Question: at which biaxial strain in the (001) plane does the effective hole mass of Cd2Hg2I5Cl3 (Pmm2) reach 0.82 mₑ, within 0.01 mₑ? Answered by calculations with PBE+D3(BJ) in VASP. Only the following settings are open for runs: 0, +1, +2 and +3 %.

Starting at +2 %, the result is 0.85 mₑ. The value is above the target, and the direction is not yet known. Second run at +3 % gives 0.88 mₑ. A linear estimate gives about +1.0 %. Run at +1 %, nearest possible: 0.82 mₑ. That meets the target 0.82 mₑ within tolerance. Search stopped after three runs.